Screening crystals of the Cu3Au type by longitudinal speed of sound

Which of 14 crystals of the Cu3Au type has a longitudinal speed of sound of 5.844 km/s, within 0.100 km/s? The longitudinal speed of sound is calculated with MACE-MPA-0 in MACE 0.3.16, one candidate at a time.

Known values of the mean nearest-neighbour distance, from earlier calculations:

```json
[
  {"candidate": "TaHg3", "mean nearest-neighbour distance (Å)": 3.059},
  {"candidate": "FeCu3", "mean nearest-neighbour distance (Å)": 2.585},
  {"candidate": "GaIr3", "mean nearest-neighbour distance (Å)": 2.745},
  {"candidate": "VRh3", "mean nearest-neighbour distance (Å)": 2.701},
  {"candidate": "PdMo3", "mean nearest-neighbour distance (Å)": 2.806},
  {"candidate": "Co3Tc", "mean nearest-neighbour distance (Å)": 2.538},
  {"candidate": "NiMo3", "mean nearest-neighbour distance (Å)": 2.733},
  {"candidate": "Ni3Pt", "mean nearest-neighbour distance (Å)": 2.585},
  {"candidate": "CaIn3", "mean nearest-neighbour distance (Å)": 3.345},
  {"candidate": "YZr3", "mean nearest-neighbour distance (Å)": 3.284},
  {"candidate": "Co3Rh", "mean nearest-neighbour distance (Å)": 2.569},
  {"candidate": "VAg3", "mean nearest-neighbour distance (Å)": 2.924},
  {"candidate": "MgGa3", "mean nearest-neighbour distance (Å)": 2.979},
  {"candidate": "TaAg3", "mean nearest-neighbour distance (Å)": 2.950}
]
```

In earlier results for crystals of the Cu3Au type, mean nearest-neighbour distance and longitudinal speed of sound mostly move in opposite directions. A candidate with a larger mean nearest-neighbour distance is therefore expected to have a lower longitudinal speed of sound.

TaHg3 comes first. Its longitudinal speed of sound is 3.206 km/s.

The last result is too low. A smaller mean nearest-neighbour distance points to Co3Tc (2.538 Å), which gives 6.015 km/s.

By a straight line through the two latest results, the target lies near a mean nearest-neighbour distance of 2.570 Å. Co3Rh, at 2.569 Å, is nearest and gives 5.870 km/s.

That matches 5.844 km/s within the tolerance. The search stops after three runs.